### Band gap of AlGaO3 (R3c) as a function of share of Ga replaced by In

The aim is to establish the share of Ga replaced by In for which the band gap of AlGaO3 (R3c) lies within 0.080 eV of 5.157 eV. To this end, runs at several settings were made with HSE06@PBE in GPAW. Structural relaxation preceded these calculations and was carried out with PBEsol. It should be understood that results can be obtained solely at 0, 25, 50, 75 and 100 %.

The initial run is made at 100 %. It gives 4.069 eV. The first run used a setting at one end of the available range, and its result was too low. Only settings on one side therefore remain, and the next run uses 75 %, which gives 4.380 eV.

Proceeding further in the same direction, the next run is made at 50 %. It gives 4.814 eV. Drawing a straight line through the two most recent results, one expects the target at roughly 30 %. At 25 %, the nearest setting to this, the value is 5.190 eV. This value lies within the tolerance, so no further runs are needed.